The target is a longitudinal speed of sound of 5.3 km/s, with a tolerance of 0.2 km/s. There are 10 crystals of space group P4/mmm to choose from. We calculate them one at a time, with PBEsol in VASP.

Before we start, let us look at what is known. Earlier calculations provide the mean nearest-neighbour distance of each candidate. The table lists them.

| candidate | mean nearest-neighbour distance (Å) |
|---|---|
| TiTaRu2 | 2.658 |
| Cs2HF | 3.031 |
| Hf3Pd5 | 2.755 |
| K2PtI4 | 2.896 |
| HfVCN | 2.140 |
| TaAlPb2O6 | 2.083 |
| Y2InCu | 3.115 |
| LaYS2 | 2.822 |
| Li2IBr | 2.831 |
| TaWC2 | 2.197 |

Earlier results for crystals of space group P4/mmm show a trend. Those with a larger mean nearest-neighbour distance mostly have a lower longitudinal speed of sound. We use this to guide our choice.

Our first choice is Y2InCu. For it we obtain 4.2 km/s. This falls short of the target. Next we look for a smaller mean nearest-neighbour distance. We take K2PtI4, whose mean nearest-neighbour distance is 2.896 Å. It yields 1.9 km/s. This step did not help. The result for K2PtI4 went the wrong way. The mean nearest-neighbour distance is only a rough guide. So we keep searching. Since the value is too low, we choose TaWC2, which has a smaller mean nearest-neighbour distance of 2.197 Å. The calculation yields 6.6 km/s. This result is too high. So we pick a crystal with a larger mean nearest-neighbour distance. We choose TiTaRu2, whose mean nearest-neighbour distance is 2.658 Å. It gives 5.4 km/s. This is the crystal we were looking for. The search stops here.